# Screening crystals of space group Pm for a wanted minimum direct gap

We are looking for a crystal among 9 crystals of space group Pm with a minimum direct gap of 2.2 eV, give or take 0.1 eV. Each candidate is calculated in turn with PBEsol in FLEUR MaX-R8.1. All geometries were relaxed with PBE beforehand. Known mean atomic mass of the candidates:

| candidate | mean atomic mass (u) |
|---|---|
| Na2SbH2Cl | 34.2 |
| BeCd2HgSe4 | 93.8 |
| ScAl2InN4 | 33.7 |
| BeCd2HgS4 | 70.3 |
| BeCd2HgTe4 | 118.1 |
| ScAl2GaN4 | 28.1 |
| Ge2TeS | 76.2 |
| MgCdPb2O4 | 76.9 |
| ZnCd3Se3S | 83.9 |

Among crystals of space group Pm, a higher mean atomic mass has mostly gone together with a smaller minimum direct gap in earlier results, which helps guide the choice here.

We start with MgCdPb2O4, which gives 2.0 eV. Since that falls short, we go for a lower mean atomic mass. BeCd2HgS4, with a mean atomic mass of 70.3 u, gives 0.9 eV. The result for BeCd2HgS4 moved away from the target, against the rule of thumb, so the mean atomic mass is not all that counts here. We carry on with the search. To bring the value up, we choose a crystal with a lower mean atomic mass, namely ScAl2InN4 (33.7 u). The result is 2.2 eV. The result falls inside the tolerance, so this crystal is the one we were after.